The aim here is to find the biaxial strain in the (010) plane at which the volume per atom of Si3GeO8 (Cmmm) reaches 8.91 Å³, within 0.04 Å³. This is done with calculations using PBE in the unnamed code. Only a fixed set of settings is available for the runs, namely -3, -1.5, 0, +1.5 and +3 %.

The first run, at 0 %, gives 8.45 Å³.

Because stretching a crystal usually gives it more volume, and the value at this point is too low, it makes sense to move to +3 %. This run gave 8.89 Å³.

This meets the target of 8.91 Å³ within the tolerance, and the search ends.